## Search over biaxial strain in the (0001) plane for a target density in AlGaCu2O4 (P-3m1)

For AlGaCu2O4 (P-3m1), we look for the biaxial strain in the (0001) plane that gives a density of 5.618 g/cm³ within 0.010 g/cm³, using PBE calculations in Quantum ESPRESSO. Runs are possible only at -3, -2, -1 and 0 %, and the search therefore stays within this set.

The first run, at 0 %, gives 5.523 g/cm³. The current value is too low. Since stretching a crystal usually lowers its density, the search moves to −2 %, which gives 5.709 g/cm³. A linear estimate from the last two runs places the target near −1.0 %. We run at −1 %, the closest setting available, and obtain 5.614 g/cm³. The result meets the target of 5.618 g/cm³ within the tolerance, so the search stops here.